### A set formation energy sought among crystals that contain phosphorus

Calculations with SevenNet-l3i5+D3(BJ) in SevenNet 0.13.0 were run on 11 crystals that contain phosphorus, one at a time, to find one whose formation energy reached -2.586 eV/atom within 0.090 eV/atom.

For each candidate the volume per atom had been calculated before. The table gives these values.

| candidate | volume per atom (Å³) |
|---|---|
| Cu3PS4 (Pmn2_1) | 16.698 |
| Ga5SbAs2P2 (Imm2) | 22.710 |
| Ga4SbAs2P (Amm2) | 23.407 |
| Al2PO5 (P-1) | 9.896 |
| AlP (wurtzite) | 20.267 |
| Al4GaAs2P3 (P1) | 21.121 |
| Bi2PICl2 (Pmn2_1) | 30.700 |
| GaBPN (R3m) | 11.705 |
| Zn2PI (R3m) | 24.707 |
| Al2AsPO8 (P222) | 14.696 |
| NbPO5 (P4/nmm) | 12.424 |

Earlier results for crystals that contain phosphorus showed that those with a larger volume per atom mostly had a higher formation energy. This guided the choice of candidates.

Started with Ga5SbAs2P2, which gave -0.282 eV/atom. Since the value was too high, the next candidate needed a smaller volume per atom. Al2PO5, at 9.896 Å³, was run and gave -2.534 eV/atom. Its result lay within the tolerance, so this was the crystal looked for. The search ended after two runs.